Search over pressure for the target mean nearest-neighbour distance of Hf3C2 (P6_3/mmc)

At which pressure does the mean nearest-neighbour distance of Hf3C2 (P6_3/mmc) reach 2.2155 Å, within 0.0008 Å? We answer this with PBEsol calculations in GPAW. The available runs cover 0, 1.5, 3 and 6 GPa and no other settings.

We start at 0 GPa and obtain 2.2324 Å.

The current result is too high, and pressure usually brings the atoms closer together. The next run therefore uses 3 GPa and yields 2.2237 Å.

A linear estimate from the last two runs puts the target near 5.8 GPa. We run at 6 GPa, the closest available setting, and obtain 2.2155 Å.

This value falls within the tolerance, and the search concludes.

The table below lists all runs described above in the order in which they were made.

| pressure (GPa) | mean nearest-neighbour distance (Å) |
|---|---|
| 0 | 2.2324 |
| 3 | 2.2237 |
| 6 | 2.2155 |